SevenNet-0 calculations in SevenNet are run on 11 crystals with the cubic perovskite structure, one at a time, until one shows a longitudinal speed of sound of 3.65 km/s within 0.20 km/s. Each candidate's volume per atom is already available from earlier calculations, as shown here.

| candidate | volume per atom (Å³) |
|---|---|
| CsGaCl3 | 28.44 |
| CsCdBr3 | 35.44 |
| CaGeO3 | 10.89 |
| SrZrO3 | 14.79 |
| CsCdF3 | 19.06 |
| CsMnH3 | 13.63 |
| KMnF3 | 15.50 |
| CsCdCl3 | 30.48 |
| YCuO3 | 10.83 |
| BaGeO3 | 12.65 |
| CaNbO3 | 13.27 |

Earlier calculations on crystals with the cubic perovskite structure show volumes per atom and longitudinal speeds of sound mostly moving in opposite directions: a larger volume per atom tends to come with a lower longitudinal speed of sound. The search relies on this. The first candidate is SrZrO3, with a longitudinal speed of sound of 7.32 km/s. To bring the value down, the next choice has a larger volume per atom: CsGaCl3, with 28.44 Å³, giving 3.54 km/s. That matches the target of 3.65 km/s, and the search among the crystals stops here.